Searching crystals with the wurtzite structure for a target elastic constant C12

Target: an elastic constant C12 of 32 GPa, within 2 GPa, among 8 crystals with the wurtzite structure. Candidates were calculated one by one with r2SCAN in the unnamed plane-wave code.

Earlier calculations give the formation energy of each candidate:

| candidate | formation energy (eV/atom) |
|---|---|
| GaAs | -0.45 |
| CdSe | -0.76 |
| GeSn | 0.05 |
| MgO | -2.86 |
| TaN | -0.90 |
| SiGe | 0.03 |
| InP | -0.37 |
| AlAs | -0.63 |

Going by earlier results for crystals with the wurtzite structure, candidates with a higher formation energy should mostly have a lower elastic constant C12, so the choice is made on that basis.

1. For GaAs, the first candidate, the elastic constant C12 is 45 GPa.
2. The result is above the target, so we moved to InP, whose formation energy is higher at -0.37 eV/atom. It gives 49 GPa.
3. The rule of thumb fails for InP, whose result moved away from the target. Clearly the formation energy is not the whole story, and the search continues. Since the last result was too high, a candidate with a higher formation energy was taken. For SiGe (0.03 eV/atom), 44 GPa was obtained.
4. Above the target, hence a higher formation energy: GeSn, with 0.05 eV/atom, gives 33 GPa.

So this is the one, and the search is complete after four runs.